Question: which share of Se replaced by N brings the density of ScSe (rock salt) to 4.2 g/cm³, within 0.1 g/cm³? We use PBE calculations in VASP to find out. The available settings are 0, 25, 50, 75 and 100 %. No other values can be used.

First we calculate at 75 %. This gives 4.5 g/cm³.

The value is too high. We do not yet know the direction. A second run at 25 % gives 4.8 g/cm³.

We went the wrong way. A run on the other side, at 100 %, gives 4.2 g/cm³.

We are close enough to 4.2 g/cm³ now, so we stop. In total we made three runs.

Here are all the runs, listed in the order in which they were done.

```
share replaced (%)  density (g/cm³)
75                              4.5
25                              4.8
100                             4.2
```